Among 12 crystals that contain nitrogen, we seek one whose minimum direct gap is 0.49 eV, to within 0.07 eV. Each candidate is calculated in turn with r2SCAN, using VASP 6.6.1. Before these calculations, the structures were relaxed with a different method, PBE.

The known values of the mean atomic mass for the candidates are given in the following table.

```
candidate    structure  mean atomic mass (u)
Al2In2BN5          R3m                  36.4
Al3Ga3In2N8         Cm                  39.5
ScAl2In2N5         R3m                  39.9
Ga3In4BN8           Pm                  49.5
Sc7InN8           P2/m                  33.8
Sn3N4            I-43d                  58.9
Sc2AlN3          P-3m1                  26.5
Al3Ga3As5N        Pmm2                  56.6
YScGa2N4           R3m                  41.2
Sc2AlInN4         P3m1                  36.0
Sc2AlN3           C2/m                  26.5
YAlBN3            P3m1                  28.1
```

Among crystals that contain nitrogen, a higher mean atomic mass has mostly gone together with a smaller minimum direct gap in earlier results. We use this tendency to choose among the candidates. The first calculation, for Al3Ga3As5N, yields a minimum direct gap of 0.92 eV. The value lies above the target, which points to a crystal with a higher mean atomic mass. For Sn3N4, with 58.9 u, the result is 0.46 eV. The result matches the target of 0.49 eV within the tolerance, so this is the crystal we were looking for.